Search over share of La replaced by Y for the lattice parameter c of La2GeI2 (C2/m)

The question was at which share of La replaced by Y the lattice parameter c of La2GeI2 (C2/m) reached 10.71 Å, within 0.01 Å. It was answered with PBE+D3(BJ) calculations in the unnamed plane-wave code. Runs were available for 0, 25, 50, 75 and 100 %, and only for these.

The first run, at 25 %, gave 10.93 Å. A second run was made at 0 %, because the value was too high and one run did not show the direction. This run gave 11.00 Å. The previous step led away from the target, so a run at 50 %, on the opposite side, followed, giving 10.85 Å. From the last two runs, a linear estimate placed the target near 97 %. Since 100 % was the closest available setting, it was used, giving 10.71 Å. This lay close enough to 10.71 Å, and the search was ended after four runs.